**Films with (11-20) faces: selection by surface energy**

Which of 8 films with (11-20) faces has a surface energy of 0.63 J/m², within 0.10 J/m²? Candidates are calculated one by one with PBEsol in VASP 6.6.1. Earlier calculations supply mean nearest-neighbour distance for all candidates, listed below.

| candidate | crystal structure | film | mean nearest-neighbour distance (Å) |
|---|---|---|---|
| In2PN(11-20) | R3m | 3.8 Å | 2.17 |
| ScTaC2(11-20) | R-3m | 9.5 Å | 2.13 |
| Cs2PtC2(11-20) | P-3m1 | 8.4 Å | 2.14 |
| YScAlN3(11-20) | P3m1 | 6.4 Å | 2.00 |
| Sc2O3(11-20) | R-3 | 5.4 Å | 2.01 |
| Mg2SeS(11-20) | R-3m | 3.8 Å | 2.42 |
| Mo2N(11-20) | R-3m | 7.2 Å | 2.04 |
| Mg4TeSeS2(11-20) | P3m1 | 10.5 Å | 2.46 |

For films with (11-20) faces, a larger mean nearest-neighbour distance has mostly gone with a lower surface energy in earlier results. That trend steers the selection.

The first crystal calculated is Sc2O3(11-20), with a surface energy of 1.30 J/m². The result is above target, so ScTaC2(11-20), with a larger mean nearest-neighbour distance of 2.13 Å, is next. It gives 3.37 J/m². Against expectation, ScTaC2(11-20) lands further from the target. So mean nearest-neighbour distance is not the only factor. Result too high. Next candidate Mg4TeSeS2(11-20), mean nearest-neighbour distance 2.46 Å, larger than before. Result 0.41 J/m². The last two points, joined by a straight line, reach the target at mean nearest-neighbour distance ≈ 2.44 Å. Next Mg2SeS(11-20) (2.42 Å): 0.65 J/m². Search closed. Mg2SeS(11-20) reaches 0.65 J/m² against a target of 0.63 J/m².